# Finding the biaxial strain in the (0001) plane at which WS2 (P6_3/mmc) attains a chosen band gap

At what biaxial strain in the (0001) plane does WS2 (P6_3/mmc) reach a band gap of 0.90 eV, within 0.01 eV? I addressed this with a series of PBE+D3(BJ) calculations in GPAW. Calculations can be carried out only at the following settings: -3, -1.5, 0, +1.5 and +3 %.

The first run, at 0 %, gave 0.87 eV. The result is too low, but one point cannot show the direction of change, so I added a run at +1.5 %. This gave 0.86 eV.

The last two runs, joined by a straight line, point to about -4.5 %. At -3 %, the closest available setting, I obtained 0.93 eV. A linear estimate from the last two runs places the target near -1.1 %. I therefore ran at -1.5 %, the closest setting available, and obtained 0.90 eV. With this value inside the tolerance, I stopped the search after four runs in total.